**Finding the biaxial strain in the (100) plane at which ZrTiO4 (Cmmm) reaches a target mean nearest-neighbour distance**

Using VASP with PBEsol, we search for the biaxial strain in the (100) plane that gives ZrTiO4 (Cmmm) a mean nearest-neighbour distance of 1.9773 Å, accepting any result within 0.0008 Å of this value. Only the settings -1.6, -0.8, 0, +0.8 and +1.6 % are admissible in the runs, which means that the search proceeds over these values alone.

Starting at 0 %, we obtain 1.9859 Å. As the current result is too high and stretching a crystal usually moves its atoms apart, the search continues on the side this indicates, with −0.8 %. That run gives 1.9817 Å. Drawing a straight line through the two most recent results, we estimate that the target is reached near −1.64 %. We therefore run at −1.6 %, the closest available setting, and obtain 1.9775 Å. That is close enough to the target, so the search stops at this point, having taken three runs.